# A screen of crystals of two elements for a chosen band gap

To find a crystal with a band gap of 2.305 eV (tolerance 0.100 eV) among 8 crystals of two elements, we calculated candidates individually with LDA+U in Elk. Structural relaxation had been carried out beforehand with r2SCAN.

Already known for all candidates, the mean atomic mass is shown below.

```
candidate	structure	mean atomic mass (u)
MgS	zinc blende	28.2
ZnTe	P6_3mc	96.5
ZnS	zinc blende	48.7
ZnF2	fluorite	34.5
HgS	zinc blende	116.3
CdS	zinc blende	72.2
ZnS	P6_3mc	48.7
ZnF2	rutile	34.5
```

The choice of the next candidate was based on earlier results for crystals of two elements, in which a higher mean atomic mass mostly accompanies a smaller band gap.

1. We began with ZnF2 (rutile), whose band gap comes out as 4.161 eV.
2. With the value above the target, we turned to CdS, whose mean atomic mass is higher at 72.2 u, giving 0.820 eV.
3. With the value below the target, we turned to ZnS (zinc blende), whose mean atomic mass is lower at 48.7 u, giving 2.261 eV.

This crystal is therefore the one sought, and the search ended after three runs.